Target: an elastic constant C12 of 129 GPa, within 6 GPa. Candidates: 10 crystals of four elements. I calculate them one by one with rigid-ion Morse, in LAMMPS.

Each candidate's volume per atom, taken from earlier calculations, is shown below.

| candidate | structure | volume per atom (Å³) |
|---|---|---|
| Sr2TiGeO6 | Fm-3m | 11.6 |
| CaZrAl2O6 | P4/mmm | 9.8 |
| Zr2TiSiO8 | I-4m2 | 11.6 |
| Ba3Zr2SnO9 | P4/mmm | 14.5 |
| BaZrAl2O6 | P4/mmm | 10.6 |
| BaSrTi2O6 | P4/mmm | 12.4 |
| ZrZn2GeO6 | R3 | 10.5 |
| SrZrAl2O6 | P4/mmm | 10.2 |
| Ba4Zr3SnO12 | P4/mmm | 14.6 |
| ZnAl2SnO6 | P-6m2 | 10.7 |

My choice follows earlier results for crystals of four elements, in which the elastic constant C12 is mostly lower where the volume per atom is larger.

I begin with Zr2TiSiO8 and get an elastic constant C12 of 152 GPa.

Too high. Moving to a larger volume per atom, the next choice is BaSrTi2O6 (12.4 Å³), which yields 131 GPa.

This crystal fits, which ends the search.